Minimum direct gap of AgCl (rock salt) as a function of pressure

The task is to determine the pressure at which the minimum direct gap of AgCl (rock salt) reaches 3.15 eV, within 0.01 eV. This is addressed by calculations with GFN1-xTB in tblite 0.8.0. Calculations are available only at the following settings: 0, 1, 2 and 4 GPa.

A first calculation at 0 GPa yields 3.12 eV. The opening run was placed at the end of the range and returned a value below the target. This leaves candidate settings on one side only. The run at 2 GPa follows and yields 3.18 eV. From a straight line through the previous two points, the target should be reached at roughly 1.0 GPa. The next run, at 1 GPa, gives 3.15 eV. This meets the tolerance, and the search is complete after three runs.